Point defects in crystals that contain oxygen: looking for a suitable change in volume per atom

To find a crystal with a change in volume per atom of 6.88 % (within 0.30 %) among 15 point defects in crystals that contain oxygen, I ran PBEsol calculations in VASP 6.6.1, one candidate after another.

The table below gives the distance to the site's neighbours for each candidate, taken from earlier calculations.

\begin{tabular}{lrrr}
\hline
candidate & crystal structure & defect & mean distance to neighbours (Å) \\
\hline
Ba2NbFeO6 & Fm-3m & Ta-doped, cell of 40 atoms & 1.9945 \\
Ba2MnMoO6 & Fm-3m & 16.7\% N & 1.8971 \\
Ga3InCd2O8 & R-3m & Cl-doped, cell of 28 atoms & 2.5328 \\
Li2TiGeO5 & P4/nmm & Bi-doped, cell of 36 atoms & 2.1230 \\
Ta2O5 & Pbam & Nb-doped, cell of 28 atoms & 1.9211 \\
ScZnAlO4 & R3m & Ga-doped, cell of 28 atoms & 1.9041 \\
Li2ZrTeO6 & R3 & Zn-doped, cell of 40 atoms & 1.9893 \\
BaSrTi2O6 & Amm2 & Ni-doped, cell of 40 atoms & 1.9198 \\
RbKSn2O3 & R-3m & 25\% Sb, +1\% biaxial strain in the (0001) plane & 2.0221 \\
LaLuO3 & Pnma & 8.33\% Cl & 2.7414 \\
ScAlGaInO6 & R3 & Mg-doped, cell of 40 atoms & 2.1431 \\
InGaZnO4 & R3m & Pb-doped, cell of 28 atoms & 2.1672 \\
Na3BiO4 & P2/c & Zr-doped, cell of 32 atoms & 2.1298 \\
AlCuO2 & P6\_3/mmc & Se-doped, cell of 32 atoms & 2.3982 \\
Sc2SO2 & P6\_3/mmc & 8.33\% Ti & 2.0463 \\
\hline
\end{tabular}

Past results for point defects in crystals that contain oxygen show the distance to the site's neighbours and change in volume per atom rising together for the most part, with a larger distance to the site's neighbours generally meaning a larger change in volume per atom. That shaped the order of the search. The first candidate was Ta-doped Ba2NbFeO6, with a change in volume per atom of 0.13 %. Being below the target, this pointed towards a larger distance to the site's neighbours, so I took Cl-doped Ga3InCd2O8 next, with a distance to the site's neighbours of 2.5328 Å, and got 4.89 %. That is too low, so the next candidate had a larger distance to the site's neighbours: LaLuO3 with 8.33% Cl, at 2.7414 Å. It gave 6.89 %. So this is the crystal in question, and the search ended after three runs.